There are 12 crystals of space group I-42m to choose from, and the goal is an effective electron mass of 0.268 mₑ within 0.050 mₑ. Candidates are calculated in turn with PBEsol in VASP.

The band gap of each candidate is already known from earlier calculations:

```
candidate    band gap (eV)
GaCd2AgSe4            0.32
Ca2GaCuTe4            0.69
Sc2CuAgS4             1.38
TaNb3Ga4O16           1.81
SrTiAl2O6             1.38
Zn2AlAgS4             1.82
Ta3NbGa4O16           2.09
Zn2AlAgTe4            1.06
CsAg2PS4              1.15
Zn2AlAgSe4            1.04
BeAl2SiN4             3.27
SrCaSn2O6             2.04
```

The choice follows a trend seen in earlier results for crystals of space group I-42m: those with a larger band gap mostly have a larger effective electron mass as well.

I started with Ta3NbGa4O16 and got an effective electron mass of 0.557 mₑ. The last result lies above the target. Going to a smaller band gap, the choice is Sc2CuAgS4 with 1.38 eV, giving 1.342 mₑ. The result for Sc2CuAgS4 moved away from the target, against the rule of thumb, so the band gap is not all that matters here. The search goes on. To bring the value down, the next candidate has a smaller band gap: GaCd2AgSe4 (0.32 eV). The result is 0.045 mₑ. From the last two results, the linear estimate is a band gap of about 0.50 eV. Among those left, Ca2GaCuTe4 is nearest with 0.69 eV. It gives 0.157 mₑ. A straight line through the last two results puts the target at a band gap of about 1.06 eV. Of the remaining candidates, Zn2AlAgTe4 comes closest with 1.06 eV, and it gives 0.091 mₑ. This run on Zn2AlAgTe4 did not follow the expected trend, so the band gap is not the only thing that counts. The search continues. Since the value falls short, a candidate with a larger band gap comes next. That is CsAg2PS4 (1.15 eV), which gives 0.227 mₑ. The value is acceptably close to 0.268 mₑ, which makes this crystal the answer.